Among 13 crystals that contain nitrogen, one with a volume per atom of 7.986 Å³, to within 0.600 Å³, is sought. Each candidate is calculated in turn with PBE+D3(BJ) in SIESTA 5.4.2.

Below, each candidate is listed with its known mean atomic mass.

```
candidate          mean atomic mass (u)
InN (wurtzite)                    64.41
MgSnN2 (R3m)                      42.76
In3As2N (I-4m2)                   84.72
Sn3N4 (I-43d)                     58.88
AlIn7N8 (P-42m)                   58.92
MgSiN2 (P3m1)                     20.10
Si3N4 (Fd-3m)                     20.04
In2BrN (R3m)                      80.89
BN (zinc blende)                  12.41
In4AgAu3I4N4 (C2)                107.61
AlIn3As3N (P3m1)                  76.28
Si3N4 (I-43d)                     20.04
AlGa2N3 (R3)                      34.74
```

Among crystals that contain nitrogen, a higher mean atomic mass has mostly gone with a larger volume per atom in earlier results. The search uses this to pick the next candidate.

The first candidate is InN, with a volume per atom of 16.172 Å³. This is too high, so a crystal with a lower mean atomic mass is next: Si3N4 (Fd-3m), at 20.04 u. It gives 8.349 Å³. This is the crystal sought. The search took two runs.